Using PBE in GPAW, we look for the biaxial strain in the (010) plane that gives LiTl2Bi3Se6 (C2/m) a density of 7.12 g/cm³, within 0.01 g/cm³. For this question the available settings are -1.5, -0.75, 0, +0.75 and +1.5 %, and the answer must be drawn from among them.

A first calculation at 0 % yields 7.27 g/cm³.

It helps here to recall that stretching a crystal usually lowers its density. The value obtained so far is too high, so the next run uses +1.5 %, on the side this indicates, and yields 7.12 g/cm³.

With this result inside the tolerance, the search is complete. It took two runs.